**Target elastic constant C13 of Zr2SN2 (P-3m1) and the corresponding biaxial strain in the (0001) plane**

For Zr2SN2 (P-3m1), the biaxial strain in the (0001) plane that brings the elastic constant C13 to 107 GPa within 1 GPa was sought through calculations with PBEsol in Quantum ESPRESSO 7.5. The settings available for the runs are limited to -1, 0, +1 and +2 %.

The first run, at 0 %, gave 102 GPa. As the value was too low and the direction of change was not yet known, a second run was made at +2 %. It gave 94 GPa. A straight line through the last two runs reaches the target at about −1.2 %. The nearest available setting, −1 %, gave 107 GPa. This lies within the tolerance, and the search was ended after three runs.